A net spin moment per atom of 0.90 μB, within 0.05 μB, was sought among 12 crystals of space group P-3m1 by calculating one candidate at a time with PBE in the unnamed code.

The mean nearest-neighbour distance of each candidate, as known from earlier calculations, is listed in the following table.

```
candidate     mean nearest-neighbour distance (Å)
NbMnP2                                     2.3952
Fe3Ni2Ir4Si3                               2.4334
Ga3Fe3Co4Ni2                               2.4600
Co2Pd                                      2.4971
Mn3Al2Co6Sb                                2.4604
Mn3Ga2Co6Sb                                2.4688
CdCu2SnO4                                  1.9197
Zn2NiO3                                    2.1397
GdScO3                                     2.2279
MnPtTe2                                    2.8318
CdCu2GeO4                                  1.9010
Mn3In2Co6Sb                                2.5599
```

In the search, use was made of the tendency, seen in earlier results for crystals of space group P-3m1, of a larger mean nearest-neighbour distance to go mostly with a larger net spin moment per atom. First, NbMnP2 was calculated, yielding a net spin moment per atom of 0.49 μB. This result is too low, so a candidate with a larger mean nearest-neighbour distance was taken next: Mn3In2Co6Sb, with a mean nearest-neighbour distance of 2.5599 Å. It gave 1.20 μB. According to a linear estimate, a mean nearest-neighbour distance of about 2.4903 Å is required. The nearest candidate left is Co2Pd, at 2.4971 Å, which gave 1.27 μB. For Co2Pd, the value departed from the target, showing that the mean nearest-neighbour distance is not all that matters. The search went on. As the value exceeded the target, Fe3Ni2Ir4Si3, whose mean nearest-neighbour distance is smaller at 2.4334 Å, was calculated next and gave 0.88 μB. The result matches the target of 0.90 μB, and the search among the crystals was ended.